The search covers 13 crystals that contain zirconium, with a Debye temperature of 502.07 K, within 20.00 K, as the aim. One candidate at a time is calculated with PET-OMAD-S in UPET. The mean atomic mass of each candidate is already known and is listed below.

| candidate | mean atomic mass (u) |
|---|---|
| Zr3VC2N2 (R3m) | 47 |
| ZrCu2WO6 (R-3) | 50 |
| ZrHf2MoN4 (P-6m2) | 75 |
| Zr3CN2 (Immm) | 52 |
| ZrMoSi2 (Pmmm) | 61 |
| ZrHfTi2Si4 (Pmmm) | 60 |
| ZrHfSi4 (P-1) | 64 |
| ZrPt2Si2 (I4/mmm) | 108 |
| ZrAlNi2 (Heusler) | 59 |
| ZrNb3Si4 (Pmm2) | 60 |
| ZrTi3C4 (Pm-3m) | 35 |
| ZrTi2N3 (Immm) | 38 |
| Zr4P3N (Pm-3m) | 59 |

Among crystals that contain zirconium, a higher mean atomic mass has mostly come with a lower Debye temperature in earlier results, which guides the selection. The first candidate is ZrPt2Si2, with a Debye temperature of 295.84 K. Since the result is too low, ZrHfSi4 is taken next, with its lower mean atomic mass of 64 u. It gives 489.86 K. The result meets the target of 502.07 K within the tolerance, so this is the crystal sought.